Finding the biaxial strain in the (001) plane that gives ZrTi3NbN5 (I4mm) a wanted density of states near the Fermi level

Here we search for the biaxial strain in the (001) plane that gives ZrTi3NbN5 (I4mm) a density of states near the Fermi level of 0.475 states/eV per atom, within 0.007 states/eV per atom, using PW91 in SIESTA. Before these calculations, the structures had been relaxed with a different method, PBE. Only the settings -3, -1.5, 0, +1.5 and +3 % are available for runs.

The search begins at 0 %, which gives 0.407 states/eV per atom.

The value is too low. With only one run we cannot yet tell which direction raises it, so a second run follows at +1.5 %: 0.446 states/eV per atom.

Draw a straight line through the last two results: it hits the target near +2.6 %. The nearest setting we can use is +3 %, and it gives 0.477 states/eV per atom.

This meets the target within the tolerance, and the search ends.